# Target band gap among crystals of space group R3

Among 12 crystals of space group R3, one with a band gap of 3.16 eV, within 0.10 eV, is sought. Candidates are calculated one at a time with PBEsol in CP2K 2026.2. The table lists the mean nearest-neighbour distance of each candidate, as obtained in earlier calculations.

```
candidate   mean nearest-neighbour distance (Å)
ScAl2InSe6                                 2.59
HfCdCuSnO6                                 2.07
Si5GeSnC5                                  1.96
Ni3RuSi3Ge                                 2.38
AlIn3O6                                    2.01
ZnCdSi2S6                                  2.29
Cd2GeSnO6                                  2.01
MgHfZnSnO6                                 2.02
AlBi3O6                                    2.08
ScGa3O6                                    1.95
Ga7Sb3As4                                  2.52
Ni3RuSi4                                   2.37
```

The choice is guided by earlier results for crystals of space group R3: where the mean nearest-neighbour distance is larger, the band gap is mostly smaller.

1. The first candidate is Cd2GeSnO6, with a band gap of 0.43 eV.
2. Too low, hence a smaller mean nearest-neighbour distance. ScGa3O6, at 1.95 Å, gives 3.09 eV.

The target of 3.16 eV is met by ScGa3O6, with 3.09 eV, after two runs.